**A crystal with a set band gap, sought among crystals that contain zinc**

Sought: which of 10 crystals that contain zinc has a band gap of 3.190 eV, within 0.080 eV. The band gap is calculated with LDA in GPAW, one candidate at a time. Relaxation of the structures was done earlier, with PBEsol, a different method. The mean atomic mass of each candidate is already known and is listed below.

```
candidate	structure	mean atomic mass (u)
MgZn2Cd3Te6	P3m1	105
TiZn3	Cu3Au type	61
ZnCdTe2	P-4m2	108
MgZn2O3	P31m	34
ZnSn5O6	Cm	63
ZnSiO3	R32	28
ZnS	P6_3mc	49
MnZnS2	Cm	46
MgZn2Pb3Te6	P3m1	129
ZnCdAsBr	R3m	83
```

Previous results for crystals that contain zinc indicate that a higher mean atomic mass mostly comes with a smaller band gap. Candidates were chosen with this in mind.

1. First candidate: MnZnS2. Result: 0.758 eV.
2. Too low. Next comes ZnSiO3, whose mean atomic mass is lower (28 u). Result: 3.243 eV.

The target of 3.190 eV is met by this crystal. The search is complete after two runs.